**Looking through crystals of space group I-4m2 for a wanted volume per atom**

Using PBE in CP2K, calculate the volume per atom of 10 crystals of space group I-4m2 one by one until one comes to 15.3 Å³ within 0.9 Å³. Before starting, the mean atomic mass of each crystal is available, as follows.

```
candidate   mean atomic mass (u)
HfSi4Ge2C3                    47
Al2InSb3                      89
PdPtSi                       110
Zn5Se3S2                      63
RbCd2AsSe                     93
ZnHg2S3                       94
AlIn2Sb3                     104
ScNbO4                        34
TaCoNiSi2                     71
ZrSiO4                        31
```

Within crystals of space group I-4m2, earlier results suggest that a higher mean atomic mass mostly means a larger volume per atom. Candidates picked with that in mind.

For RbCd2AsSe, taken first, the calculated volume per atom is 35.4 Å³. That is above the target. Moved to a lower mean atomic mass with ZrSiO4, at 31 u. Result: 11.8 Å³. Linear estimate from the last two results: target near a mean atomic mass of 40 u. Closest remaining candidate is ScNbO4 (34 u). Result: 13.5 Å³. The value is too low, so the next pick has a higher mean atomic mass. HfSi4Ge2C3, with 47 u, gives 15.3 Å³. This is the crystal sought (target 15.3 Å³). Search stopped after four runs.